The target is a density of 6.06 g/cm³ for ZnCu2GeTe4 (I-4), with a tolerance of 0.01 g/cm³. The setting varied is the biaxial strain in the (001) plane. Each run uses PBEsol in the unnamed plane-wave code. Calculations could be carried out at -1.6, -0.8, 0, +0.8 and +1.6 % and at no other settings.

At +1.6 %, the calculation yields 5.98 g/cm³.

The result so far is too low. It is known that stretching a crystal usually lowers its density. The next run therefore uses 0 %. It gives 6.06 g/cm³. This is close enough to the target value of 6.06 g/cm³. The search therefore ends.